### The biaxial strain in the (0001) plane at which SrMgSe2 (R-3m) reaches a chosen in-plane stress

This section determines the biaxial strain in the (0001) plane for which SrMgSe2 (R-3m) attains an in-plane stress of -1.5 GPa, to within 0.1 GPa, using PBE calculations in GPAW. The calculations are possible at the settings -1.5, -0.75, +0.75 and +1.5 % and at no others.

The initial run is made at +0.75 % and gives 0.7 GPa.

More stretching needs more tensile stress, as is known from physics. With the current value too high, this fixes the side on which the next setting lies, and -0.75 % was therefore run. Its result was -0.7 GPa.

The last two runs define a straight line that crosses the target at about -1.61 %. Of the available settings, -1.5 % is closest, and it yields -1.5 GPa.

This result lies close enough to the target, so no further runs are needed.